### Finding the pressure that gives LiHf2SbO6 (I-42m) a chosen density

Here we search for one setting. What pressure brings the density of LiHf2SbO6 (I-42m) to 7.58 g/cm³? We accept any result within 0.02 g/cm³. The runs use SevenNet with SevenNet-0. Our choice is limited to 0, 2, 4 and 8 GPa. Any other setting is outside what we can compute.

First try: 0 GPa. This gives 7.39 g/cm³. We are too low at the moment. Recall that pressure raises the density. This points us to 2 GPa, which gives 7.49 g/cm³. Fit a straight line to the last two points. The target falls at roughly 3.8 GPa. So we run at 4 GPa, the nearest setting. We get 7.58 g/cm³. The result lies within the tolerance. The search is over after three runs.

Below, each run appears once, in the order in which it was made.

| pressure (GPa) | density (g/cm³) |
|---|---|
| 0 | 7.39 |
| 2 | 7.49 |
| 4 | 7.58 |